# Locating a wanted bulk modulus among crystals with the half-Heusler structure

Which of the 10 crystals with the half-Heusler structure reaches a bulk modulus of 163 GPa, within 6 GPa, follows from calculations with PET-OMAD-S in UPET, run for one candidate at a time. Earlier calculations provide the mean nearest-neighbour distance of every candidate. The table shows these values.

```
candidate  mean nearest-neighbour distance (Å)
VFeSb                                     2.48
NbRhSi                                    2.53
LuZnSn                                    2.80
LiInSn                                    2.89
NbRuSb                                    2.65
NaSrSb                                    3.27
NbRuSi                                    2.53
MgAuSb                                    2.79
ScAuSn                                    2.78
AlGaAu                                    2.61
```

For crystals with the half-Heusler structure, earlier results link a larger mean nearest-neighbour distance to a lower bulk modulus in most cases. The choice of the next candidate follows this trend.

The first result, for MgAuSb, is 70 GPa.

Too low. A candidate with a smaller mean nearest-neighbour distance follows, namely VFeSb at 2.48 Å, and yields 159 GPa.

The crystal therefore fits the target, which ends the search.